Here we want to know what biaxial strain in the (001) plane brings the density of K4AlCuF8 (C2/m) to 2.951 g/cm³, within a tolerance of 0.004 g/cm³. Each step is a calculation with PET-OMat-S using UPET. In this tutorial, the only settings we can run are -3, -2, -1 and 0 %.

As a first run, we take 0 %. This gives 2.889 g/cm³. So far the value is too low. Since stretching a crystal usually lowers its density, the next setting should lie on the side this points to, so we try -2 %. It gives 2.950 g/cm³. We are now within the tolerance, which ends the search after two runs.